**Selection of crystals of space group Pm by refractive index at 589 nm**

The question was which of 12 crystals of space group Pm had a refractive index at 589 nm of 3.85, within 0.08. The refractive index at 589 nm was calculated for one candidate at a time with PBEsol in VASP.

Values of band gap from earlier calculations were available for all candidates and are given below.

| candidate | band gap (eV) |
|---|---|
| AlGa4In3As8 | 0.0 |
| AlGa4In3N8 | 0.8 |
| Mg3ZnSe2S2 | 2.2 |
| MgZnGa2In2O8 | 1.5 |
| Si5SnN8 | 3.0 |
| ZnGa2In2CuO8 | 0.0 |
| Si3Sn3N8 | 1.4 |
| LaLu4Y3O12 | 4.3 |
| Ge4Te3Se | 0.3 |
| ZnGa2In2CdO8 | 0.9 |
| Si3Sn3P8 | 0.0 |
| AlGa4In3Sb8 | 0.0 |

Among crystals of space group Pm, a larger band gap had mostly gone with a lower refractive index at 589 nm in earlier results. The choice was guided by this.

1. For the first candidate, LaLu4Y3O12, the result was 2.25.
2. The value lay below the target, so Mg3ZnSe2S2, with a smaller band gap (2.2 eV), followed. It gave 2.52.
3. Too low. The search moved to a smaller band gap and chose AlGa4In3As8, at 0.0 eV, which gave 4.30.
4. A linear estimate from the last two results placed the target near a band gap of 0.6 eV. The closest candidate left was AlGa4In3N8, with 0.8 eV, which gave 2.64.
5. Drawing a straight line through the previous two results pointed to a band gap of about 0.2 eV. Among those left, Ge4Te3Se (0.3 eV) was closest. Its result was 3.94.

After five runs, the search ended without a match. The results so far and the rule that guided the search placed the band gap of the wanted crystal between 0.3 eV and 0.8 eV, but none of the untried candidates fell in that range. The closest result was that of Ge4Te3Se, at 3.94.